At which biaxial strain in the (010) plane does the band gap of ZrSi5N8 (Pm) reach 4.20 eV, to within 0.04 eV? Calculations with HSE06@PBE in GPAW 26.7.0 can answer that. Structural relaxation was done beforehand, with PBE. Runs are possible at -1.5, 0, +1.5 and +3 %, and at no other settings.

The first run, at 0 %, gives 4.01 eV. Since the result falls short and one run cannot tell the direction, another run at +1.5 % is made. The result is 3.75 eV. The last two points, joined by a straight line, suggest about -1.1 %. Taking the nearest setting, -1.5 %, the result is 4.18 eV. This lands close enough to the target of 4.20 eV, and the search stops there.